Calculations with LDA in CP2K determine the biaxial strain in the (001) plane at which the in-plane stress of SiGe2Sn3 (Imm2) comes to -1.0 GPa, within 0.2 GPa. Runs are available only at -2, -1, +1 and +2 %.

A first calculation at -2 % yields -2.2 GPa. So far the value was too low. The next setting, -1 %, lies on the side indicated by the fact that more stretching needs more tensile stress. Its result was -1.0 GPa. This is within the tolerance. The search ends after two runs.